Here is the search for a longitudinal speed of sound of 6.5 km/s, within 0.2 km/s, among 16 crystals that contain aluminium. Each candidate was calculated in turn with MACE-MPA-0 in MACE. The table below collects the mean nearest-neighbour distance of the candidates from earlier calculations.

| candidate | structure | mean nearest-neighbour distance (Å) |
|---|---|---|
| Al4CoPtIr2 | Cmmm | 2.5497 |
| AlNiCuRh | Pmm2 | 2.5163 |
| Al5Ag | P2/m | 2.8356 |
| Li2LaAl3 | P6/mmm | 2.7953 |
| Al4CoPd4 | Cm | 2.5273 |
| NbAl2Ir | I-4m2 | 2.7395 |
| AlCd2Cu5 | I4/mmm | 2.5886 |
| Al3As2P | I-4m2 | 2.4319 |
| Al6Cu5Ag | Pmmm | 2.6207 |
| MgAlInO4 | Imma | 1.9952 |
| Al4As3P | Pc | 2.4270 |
| Al3AsP2 | I-4m2 | 2.3967 |
| Al2BN3 | P3m1 | 1.7226 |
| AlIn2P3 | I-4m2 | 2.4928 |
| TiAl2W | Cmmm | 2.7163 |
| ScAlO3 | R32 | 1.9720 |

The guide here was a trend from earlier results for crystals that contain aluminium, in which a larger mean nearest-neighbour distance mostly comes with a lower longitudinal speed of sound. First up was Li2LaAl3, with a result of 5.7 km/s. With the result too low, Al6Cu5Ag came next because of its smaller mean nearest-neighbour distance (2.6207 Å). It gave 4.9 km/s. Contrary to the rule of thumb, Al6Cu5Ag ended up further from the target, so other things besides the mean nearest-neighbour distance matter too. To bring the value up, I chose Al3AsP2, with a smaller mean nearest-neighbour distance of 2.3967 Å, and it gave 7.3 km/s. The last two results, joined by a straight line, point to a mean nearest-neighbour distance of about 2.4714 Å. Among those left, AlIn2P3 is closest with 2.4928 Å. Its result was 5.6 km/s. A linear estimate from the last two results gives a mean nearest-neighbour distance of about 2.4419 Å. The nearest candidate still left was Al3As2P (2.4319 Å), which gave 6.5 km/s. Since this is within the tolerance, this crystal is the answer, found after five runs.